The question is which of 11 crystals that contain phosphorus has an effective electron mass of 1.279 mₑ, within 0.050 mₑ. I calculated the effective electron mass with r2SCAN in GPAW, one candidate at a time. These are the minimum direct gap values from earlier calculations, one per candidate:

```
candidate         minimum direct gap (eV)
AlInP2 (P3m1)                         2.0
Al2InAsP2 (Imm2)                      1.6
Al3In2As4P (Cm)                       1.6
Ag3PS4 (I-42m)                        1.7
AlGeP (P3m1)                          1.4
AlIn4As4P (Cm)                        0.6
Ga4As3P (Cm)                          1.2
Li2AsPS6 (Cm)                         2.1
CsNa2P (Heusler)                      1.5
Al3P2N (P3m1)                         0.6
AlPO4 (I-4)                           6.5
```

For crystals that contain phosphorus, earlier results suggest that those with a larger minimum direct gap mostly have a larger effective electron mass too. That helps narrow down which candidate to try.

1. First up: Ga4As3P, with an effective electron mass of 0.073 mₑ.
2. The value falls short, so the search moves to a larger minimum direct gap. Li2AsPS6, with 2.1 eV, comes out at 2.368 mₑ.
3. From the last two results, a linear estimate gives a minimum direct gap of about 1.7 eV. Of the remaining crystals, Ag3PS4 is nearest with 1.7 eV. Its result is 0.227 mₑ.
4. Going by a straight line through the last two results, the target sits at roughly 1.9 eV in minimum direct gap. Next is AlInP2 (2.0 eV), the closest match left, at 0.359 mₑ.

After four runs, I have to report that the search came up empty. The results and the search rule both point to a minimum direct gap somewhere between 2.0 eV and 2.1 eV, and there's no untried candidate in that interval. AlInP2's value of 0.359 mₑ was the nearest we got.